# Selection of a crystal by band gap from crystals of space group Pm that contain phosphorus

Target: a band gap of 1.41 eV, within 0.08 eV. Candidates: 10 crystals of space group Pm that contain phosphorus. Method: PBEsol in Quantum ESPRESSO 7.5, one candidate per run. Structural relaxation was done in advance, with PBE.

For each candidate, the mean atomic mass is known in advance. The table lists it.

```
candidate,mean atomic mass (u)
Al2GaInP4,45.30
Al4Ga2Sb3As2P,66.12
AlGa2InP4,50.64
In8As7P,92.12
Ga6Sb3As2P,80.37
Ga2In2SbP3,72.97
Li6AsPO8,17.22
K2PH4N,15.90
Ga8As7P,69.58
Ga4In6Sb3AsP6,79.69
```

Earlier results for crystals of space group Pm that contain phosphorus show that those with a higher mean atomic mass mostly have a smaller band gap. This guides the choice of candidates.

The first candidate is Ga6Sb3As2P. Its band gap comes out as 0.00 eV.

Since the value is below the target, the search moves to a lower mean atomic mass. AlGa2InP4, at 50.64 u, yields 0.99 eV.

The last two results define a straight line that reaches the target at a mean atomic mass of about 38.03 u. The next candidate, Al2GaInP4 (45.30 u), gives 1.26 eV.

The value is too low. The candidate Li6AsPO8 has a lower mean atomic mass, 17.22 u, and its result is 4.47 eV.

After four runs, the search stops without a result. The target was 1.41 eV. The results and the search rule place the mean atomic mass of the wanted crystal between 17.22 u and 45.30 u, and none of the remaining candidates has a mean atomic mass in this interval. The nearest value came from Al2GaInP4, at 1.26 eV.